The task is to find, among 10 crystals that contain oxygen, a crystal whose density is 5.20 g/cm³ within 0.20 g/cm³. Calculations with revPBE in SIESTA 5.4.2 treat one candidate after another.

For every candidate, the mean atomic mass is known in advance:

| candidate | mean atomic mass (u) |
|---|---|
| BaCaHf2O6 (Amm2) | 63.0 |
| BaCa2Ti3O9 (Cmmm) | 33.7 |
| Hf3TiO8 (I-42m) | 59.3 |
| TaWO4 (Cmmm) | 71.5 |
| ZnCd5O6 (C2/m) | 60.3 |
| WO3 (Cmcm) | 58.0 |
| NbAlO4 (C2/m) | 30.6 |
| SrTaZnO4 (I4mm) | 56.8 |
| Ba2ZrRuO6 (Fm-3m) | 56.3 |
| TiNb3O8 (Immm) | 37.9 |

Within crystals that contain oxygen, earlier results link a higher mean atomic mass to a higher density in most cases. This points the search to the next candidate.

The first candidate is SrTaZnO4, with a density of 6.43 g/cm³.

To lower the result, we choose Ba2ZrRuO6, whose mean atomic mass of 56.3 u is lower. The calculation gives 6.51 g/cm³.

The calculation for Ba2ZrRuO6 moved away from the target. The mean atomic mass is therefore not the only guide, but the search goes on. Since the value exceeds the target, BaCa2Ti3O9 follows, with a lower mean atomic mass of 33.7 u. It yields 4.51 g/cm³.

Based on a straight line through the last two values, the target lies at a mean atomic mass of approximately 41.5 u. The closest candidate not yet calculated is TiNb3O8, at 37.9 u, and its result is 5.32 g/cm³.

Its value matches the target of 5.20 g/cm³ within the tolerance, so this is the crystal the search looked for.